Identifying, among point defects in crystals that contain aluminium, a crystal of given substitution energy

The task is to find which of 12 point defects in crystals that contain aluminium has a substitution energy of 6.61 eV, within 0.09 eV. The substitution energy is calculated for one candidate at a time with PET-OMat-S in UPET 0.3.1.

The candidates and their change in volume per atom, known from earlier calculations, are as follows.

```
candidate      crystal structure                                                               defect  change in volume (%)
Al3InAs2P2                    Pm  Sn-doped, +2.4% biaxial strain in the (001) plane, cell of 32 atoms                 0.925
Nb3Al                      Pm-3n                                           Zn-doped, cell of 32 atoms                -0.193
Al3Sb2P                     Imm2                                           Sn-doped, cell of 30 atoms                 1.670
TaAl3                     I4/mmm                                           Ti-doped, cell of 36 atoms                -0.124
ScAlO3                       R3c                                           Cd-doped, cell of 40 atoms                 5.168
Al2GaInN4                     Pm                                           Mg-doped, cell of 32 atoms                 1.574
HfNbAlC                    P-3m1                                           Zr-doped, cell of 32 atoms                 0.252
AlRu2Mo                  Heusler                                           Re-doped, cell of 32 atoms                -0.076
Ti2Al2RhIrRu2               I4mm                                           Ni-doped, cell of 32 atoms                -0.508
Al4SbAsP2                    R3m                                           Se-doped, cell of 32 atoms                -1.463
Al2Cu                      P-3m1                                           Mn-doped, cell of 27 atoms                -0.231
Al5Ga2As7                     C2                                           Si-doped, cell of 28 atoms                -0.462
```

The selection relies on a trend seen in earlier results for point defects in crystals that contain aluminium: a larger change in volume per atom mostly accompanies a higher substitution energy.

The search begins with Mn-doped Al2Cu, which gives 0.17 eV. Since the value falls short of the target, the search moves to a larger change in volume per atom and takes Cd-doped ScAlO3 (5.168 %). Its result is 6.66 eV. The result agrees with the target of 6.61 eV within the tolerance, and this crystal is therefore the one that was sought.